Band gap of LiNbO3 (R3c) as a function of pressure

Calculations with PBEsol in VASP determine the pressure at which the band gap of LiNbO3 (R3c) comes to 3.488 eV, within 0.010 eV. Runs are available only at 0, 4, 8 and 16 GPa.

A first calculation at 8 GPa yields 3.554 eV. The value is above the target. To find the direction, a second run is made at 4 GPa, giving 3.515 eV. A linear estimate points to roughly 1.2 GPa, so the next run is at the nearest setting, 0 GPa. It gives 3.467 eV. Settings 0 GPa and 4 GPa are neighbours, and the target of 3.488 eV lies between their results. Neither result falls within the tolerance. The closest is 0 GPa, with 3.467 eV. A linear interpolation between the two reaches the target at about 1.7 GPa.